This section looks for the biaxial strain in the (0001) plane that gives Mg2ZnO3 (P-3m1) a band gap of 3.718 eV, allowing a tolerance of 0.020 eV. The calculations were carried out with PBEsol+U in Quantum ESPRESSO 7.5. The crystal structures had already been relaxed with LDA before these calculations were done. Because the available runs cover just -2, -1, 0, +1 and +2 %, the question can only be answered to the resolution of these settings.

Starting at +2 % gives a value of 3.397 eV. The first run used the setting at one end of the available range, and the value it gave was too low. This meant that only the settings on one side of it were left to try, so the next run used 0 %, which gave 3.571 eV. A linear estimate from the last two runs puts the target at roughly -1.7 %, so the next run was at -2 %, the closest setting available. It gives 3.705 eV. This lies close enough to the target of 3.718 eV, and the search was therefore stopped after three runs.